This section determines the share of In replaced by Ru at which the lattice parameter a of In3AsP2 (Cm) reaches 15.324 Å, within 0.020 Å, using r2SCAN calculations in the unnamed plane-wave code. Calculations are available only at the settings 0, 5.56, 8.33 and 16.67 %.

A first calculation at 0 % yields 15.653 Å.

The value from the first run, made at the end of the available range, is too high. The search accordingly moves to the settings that remain on one side, beginning with 8.33 %, which gives 15.498 Å.

The last two runs, joined by a straight line, point to roughly 17.7 %. At 16.67 %, the closest setting that can be used, the result is 15.331 Å.

With the result inside the tolerance, the search is complete after three runs.